The electron affinity was to come to 5.5 eV, within 0.2 eV, for one of 13 films that contain oxygen. The candidates were calculated singly with SCAN in VASP 6.6.1. The crystal structures had been relaxed with LDA beforehand. Each candidate's band gap, known from previous calculations, is shown in the table below.

```
candidate      crystal structure                     film  band gap (eV)
MgCd3O4(110)                   –  14 Å, Mg at the surface           0.70
Ta2O5(110)                  Cmmm                   11.0 Å           2.84
Ag2O(111)                      –    8 Å, O at the surface           0.81
TaNO(001)                 P2_1/c                   10.1 Å           2.09
YClO(101)                 P4/nmm                    9.9 Å           4.84
SnSiO4(010)                 Cmmm                   12.8 Å           2.12
TiSiO4(010)                 Cmmm                   15.6 Å           1.26
Ag6SeO2(111)                   –   8 Å, Se at the surface           1.19
HfGeO4(100)                 Cmmm                   12.9 Å           1.79
ZrO2(100)               P4_2/nmc                   10.7 Å           3.92
CdO(110)                       –  14 Å, Cd at the surface           0.46
AlGaO3(100)                 C2/m                   11.5 Å           3.93
ScInO3(11-20)                R3c                   10.7 Å           2.86
```

Among films that contain oxygen, earlier results had shown that the electron affinity was mostly smaller where the band gap was larger. The candidates were picked with this in mind. The first candidate was ZrO2(100), with an electron affinity of 2.0 eV. Since the value fell short of the target, Ag2O(111), with its smaller band gap of 0.81 eV, was taken next, giving 4.4 eV. Too low, so the search moved to a smaller band gap, choosing CdO(110) at 0.46 eV. It gave 5.5 eV. This was the crystal that was sought, and the search stopped after three runs.